The pressure at which the mean nearest-neighbour distance of Cs2GaAgCl6 (P4/mmm) comes to 2.6259 Å, within 0.0030 Å, is sought. Calculations were performed with PBEsol in VASP. No settings other than 0, 1, 2, 3 and 4 GPa were considered in the calculations.

A first run is made at 0 GPa. It gives 2.6573 Å. The next run used 2 GPa, which gave 2.6247 Å. This setting was chosen on the side indicated by physics, since pressure usually brings the atoms closer together and the preceding value was too high. This value lies within the tolerance, so the search was concluded after two runs. Interpolation between the runs places the exact value of 2.6259 Å at about 1.93 GPa.